Among 16 films with (001) faces, the workflow seeks one with an electron affinity within 0.10 eV of 3.96 eV, calculating the electron affinity with PBE in SIESTA 5.4.2 for one candidate at a time.

The following band gaps come from earlier calculations on the candidates.

```
candidate       crystal structure                    film  band gap (eV)
MgO(001)                rock salt                   4.2 Å          3.566
CaWO4(001)                 I4_1/a                   5.8 Å          4.195
Al2O3(001)                   C2/m                  22.0 Å          2.812
BaI2(001)                    Pnma                  21.7 Å          3.845
HfO2(001)                I4_1/amd                   7.9 Å          3.610
Mg2ZnO3(001)                 Immm                   4.5 Å          0.381
LaNbO4(001)                I4_1/a                   5.9 Å          4.104
Ta2ZnO6(001)                   C2                  11.7 Å          3.898
BaAgO2(001)                     –  9 Å, Ba at the surface          0.731
MgTa2O6(001)             P4_2/mnm                   4.6 Å          1.629
BaMgAg2O4(001)                  –  9 Å, Mg at the surface          0.434
PtSiS(001)                  P2_13                   5.8 Å          0.961
SiSn(001)                    Pmma         6.1 Å, H-capped          1.036
CsI(001)                rock salt                  11.7 Å          4.125
Na4SnS4(001)              P-42_1c                   3.5 Å          2.172
InAgCl2(001)                    –  9 Å, Ag at the surface          2.216
```

Among films with (001) faces, earlier results show that a larger band gap mostly goes with a smaller electron affinity. This guides the choice of candidates.

Starting with LaNbO4(001), the result is 2.53 eV. Since the value is too low, the next candidate is InAgCl2(001), whose band gap is smaller (2.216 eV). Result: 3.88 eV. This is the crystal being looked for. The search ends after two runs.